For BaZrO3 (cubic perovskite), the share of Ba replaced by Sr is sought at which the volume per atom equals 14.48 Å³ to within 0.02 Å³. The calculations employ rigid-ion Morse and were run in LAMMPS. It should be noted that results can be obtained only at 0, 25, 50, 75 and 100 %.

The initial run was made at 25 % and produced 14.68 Å³. The result lies above the target. Since one run alone does not indicate the direction of change, a further calculation was performed at 0 %. It gave 14.78 Å³. A linear estimate from the last two results places the target at about 75 %. The run was made at 75 %, the closest setting available, and yielded 14.48 Å³. This lies within the tolerance of the target, and the search is concluded after three runs.